**Search for a specified net spin moment per atom among films with (100) faces**

The objective is to find, among 11 films with (100) faces, a crystal whose net spin moment per atom is 0.7 μB within 0.1 μB. Each candidate is calculated separately with r2SCAN+rVV10 in the unnamed code. The geometries were taken from an earlier relaxation with PBEsol.

For each candidate, the density of states near the Fermi level is already known from previous calculations and is listed below.

\begin{tabular}{lrrr}
\hline
candidate & crystal structure & film & DOS within 0.2 eV of the Fermi level (states/eV per atom) \\
\hline
VO2(100) & P4\_2/mnm & 6.8 Å & 0.3 \\
LaMnAs(100) & P4/nmm & 6.0 Å & 0.7 \\
ThFe2SiC(100) & Cmcm & 7.7 Å & 0.6 \\
FeMoSi2(100) & P2\_1 & 13.9 Å & 0.6 \\
MgMnGe(100) & P4/nmm & 5.7 Å & 0.5 \\
Co4Pd3(100) & – & 10 Å, Pd at the surface & 0.8 \\
CaCo2P2(100) & I4/mmm & 7.6 Å & 0.5 \\
Co4Pd2Pt(100) & – & 10 Å, Pt at the surface & 0.8 \\
LaFeSi(100) & P4/nmm & 4.0 Å & 0.5 \\
CoNiRu(100) & P2\_1/m & 8.7 Å & 1.1 \\
TiNbO4(100) & I-4m2 & 5.9 Å & 0.2 \\
\hline
\end{tabular}

Within films with (100) faces, earlier results show a larger net spin moment per atom for most of those with a higher density of states near the Fermi level. This serves as a guide in choosing among the candidates.

The search begins with LaFeSi(100). Its net spin moment per atom is calculated as 0.3 μB. To raise the result, the next crystal has a higher density of states near the Fermi level: LaMnAs(100), at 0.7 states/eV per atom. Its calculation gives 0.7 μB. The search is therefore complete, with this crystal as the result after two runs.